At which thickness of a hydrogen-capped film with (110) faces does the electron affinity of SiGe (zinc blende) come to 3.224 eV, within a tolerance of 0.020 eV? To answer this, a series of r2SCAN calculations was run in VASP. Before these calculations were carried out, the crystal structures had been relaxed with a different method, PBEsol. Calculations are available only at 5.9, 7.9, 9.8 and 11.8 Å, so the answer can be given only in terms of these settings.

The first setting tried is 11.8 Å, which gives 3.398 eV.

With the first run at one end of the range producing a value that was too high, only settings lying on one side were left to examine. Of these, 9.8 Å came next, and the result was 3.333 eV.

The direction was right but the step was too small, so the search moves on to 5.9 Å, where the result is 3.069 eV.

The target is now enclosed by the runs at 5.9 Å and 9.8 Å, so the next calculation is made at 7.9 Å, in between, and it returns 3.235 eV.

The result is thus within the tolerance, which concludes the search after four runs.